# Searching among crystals of space group Cmmm for a chosen heat capacity at 300 K

To find which of 9 crystals of space group Cmmm reaches a heat capacity at 300 K of 24.09 J/(K·mol of atoms) within 0.30 J/(K·mol of atoms), candidates are calculated in turn with r2SCAN in VASP 6.6.1. The mean nearest-neighbour distance of each candidate is already known from earlier calculations and is listed in the table below.

```
candidate  mean nearest-neighbour distance (Å)
Si2GeSnO8                                 1.82
NbMo                                      2.77
VAl                                       2.64
Al3Ni5                                    2.43
VMo                                       2.61
HfSi2SnO8                                 1.84
TiSi3O8                                   1.79
AlMo                                      2.69
Al3Pt5                                    2.60
```

In earlier results for crystals of space group Cmmm, candidates with a larger mean nearest-neighbour distance have mostly had a higher heat capacity at 300 K. This is used here to narrow the choice. The search starts with Si2GeSnO8. Its calculated heat capacity at 300 K is 16.11 J/(K·mol of atoms). The value is below the target. The next candidate therefore has a larger mean nearest-neighbour distance: AlMo, at 2.69 Å, gives 22.86 J/(K·mol of atoms). Since the last result is too low, NbMo is chosen next for its larger mean nearest-neighbour distance of 2.77 Å. The calculation gives 23.88 J/(K·mol of atoms). The result falls within the tolerance, so this crystal is the one sought, found after three runs.